The aim is to find the biaxial strain in the (0001) plane at which the volume per atom of MgZnSn2O6 (R3) reaches 11.49 Å³, within 0.03 Å³. This is determined with PBEsol calculations in VASP 6.6.1. Runs are available at 0, +1.2, +2.4 and +3.6 % and at no intermediate or further settings.

The first calculation is done at +1.2 % and gives 11.56 Å³. The result so far is too high. Since stretching a crystal usually gives it more volume, the next run used 0 %, which gave 11.40 Å³. The results for the neighbouring settings 0 % and +1.2 % enclose 11.49 Å³, but both miss it by more than the tolerance. The search therefore finds no suitable setting. The closest value is 11.56 Å³ for +1.2 %, and a straight line between the two results gives about +0.7 %.